Suppose we want a crystal with a minimum optical phonon frequency of 143 cm⁻¹, give or take 4 cm⁻¹, among 10 crystals of space group Pc. We calculate the minimum optical phonon frequency of the candidates one by one with PET-OMAD-S, using UPET 0.3.1.

We begin with what earlier calculations tell us: the volume per atom of every candidate, shown in the table below.

| candidate | volume per atom (Å³) |
|---|---|
| HfWO4 | 10.77 |
| TaNbN2 | 10.67 |
| HfTiS4 | 18.48 |
| La2ZnPd2Sn | 23.02 |
| Os2P2NCl | 13.74 |
| HgSe2C2 | 26.91 |
| ZnSe2C2 | 15.10 |
| CdSe2C2 | 16.79 |
| TaNbP2 | 15.51 |
| TaNbSb2 | 20.73 |

For crystals of space group Pc, earlier results show that the volume per atom and the minimum optical phonon frequency mostly move in opposite directions, so that a larger volume per atom goes with a lower minimum optical phonon frequency. We used this trend to pick the next candidate.

The first candidate is HgSe2C2, and its minimum optical phonon frequency comes out as 27 cm⁻¹. The result is below the target. Following the rule of thumb, we turn to a smaller volume per atom and try TaNbN2 (10.67 Å³), which gives 151 cm⁻¹. Drawing a straight line through the last two results, we expect the target near a volume per atom of 11.72 Å³. The closest remaining candidate is HfWO4 (10.77 Å³), which yields 126 cm⁻¹. At this point the search comes to an end. The rule and the results so far call for a volume per atom between 10.67 Å³ and 10.77 Å³, but every candidate still untried lies outside that range. The closest value obtained was 151 cm⁻¹, for TaNbN2.